At which biaxial strain in the (001) plane does the density of BeNi (CsCl type) reach 6.475 g/cm³, within 0.006 g/cm³? Calculations with PBEsol in SIESTA can answer this. Runs were possible at a fixed set of settings only. These were -1.6, -0.8, 0, +0.8 and +1.6 %.

The first run is at 0 %. It gives 6.554 g/cm³.

It is known that stretching a crystal usually lowers its density. With the value too high, the search turns to +1.6 %. The result there is 6.478 g/cm³.

That meets the target of 6.475 g/cm³, so the search is over.